Which of 13 crystals of space group Cmmm has a maximum zone-centre phonon frequency without LO shift of 842.27 cm⁻¹, to within 20.00 cm⁻¹? We calculate the maximum zone-centre phonon frequency without LO shift for one candidate at a time, using PBEsol in GPAW. From earlier calculations we have the mean nearest-neighbour distance for each candidate. These values are shown below.

\begin{tabular}{lr}
\hline
candidate & mean nearest-neighbour distance (Å) \\
\hline
TiSiO4 & 1.83 \\
Hf2GeSnO8 & 1.98 \\
Si3GeO8 & 1.79 \\
BaSrHf2O6 & 2.21 \\
YTaO4 & 2.02 \\
Al7Ag & 2.81 \\
ZrHfO4 & 2.09 \\
CaHgF4 & 2.26 \\
VSi & 2.47 \\
Na3BiO4 & 2.22 \\
ZnCdH2F2 & 1.89 \\
HfGeO4 & 1.94 \\
WGeO4 & 1.91 \\
\hline
\end{tabular}

For crystals of space group Cmmm, earlier results indicate that mean nearest-neighbour distance and maximum zone-centre phonon frequency without LO shift mostly run against each other. A larger mean nearest-neighbour distance tends to mean a smaller value of maximum zone-centre phonon frequency without LO shift, and we let this steer the search.

First we calculate Hf2GeSnO8 and obtain a maximum zone-centre phonon frequency without LO shift of 785.01 cm⁻¹. The value lies below the target, so the next candidate should have a smaller mean nearest-neighbour distance. We take HfGeO4, with 1.94 Å, and obtain 807.62 cm⁻¹. That falls short, so we pick a candidate with a smaller mean nearest-neighbour distance, namely WGeO4 (1.91 Å), which yields 736.06 cm⁻¹. The step to WGeO4 went against the rule of thumb and away from the target. The mean nearest-neighbour distance alone does not settle the matter, so we go on. We are below the target and therefore move to a smaller mean nearest-neighbour distance. For Si3GeO8, at 1.79 Å, we find 903.15 cm⁻¹. From a linear estimate through the last two results, the target should lie at a mean nearest-neighbour distance near 1.83 Å. Of the candidates still open, TiSiO4 at 1.83 Å is nearest. It gives 849.12 cm⁻¹. With this result the search ends, since the crystal matches the target of 842.27 cm⁻¹.